Finding the pressure that gives Mo4Se7S (Cm) a chosen lattice parameter b

Our goal: tune the pressure until the lattice parameter b of Mo4Se7S (Cm) comes to 3.2073 Å, to within 0.0020 Å. Each run is a PET-OMAD-S+D3(BJ) calculation done in UPET 0.3.1. The list of possible settings is short: 0, 1, 2, 3 and 4 GPa. Nothing outside that list can be run.

At 0 GPa, our first calculation comes out at 3.2162 Å.

The result is too high. It helps to recall that pressure usually shortens the lattice parameters. Following that, we try 2 GPa, which gives 3.1975 Å.

If we draw a straight line through the last two points, it hits the target near 1.0 GPa. So we run at 1 GPa, the closest available setting, and get 3.2066 Å.

That falls within the tolerance, so we are done.

Laid out in order, the runs look like this.

```
pressure (GPa),b (Å)
0,3.2162
2,3.1975
1,3.2066
```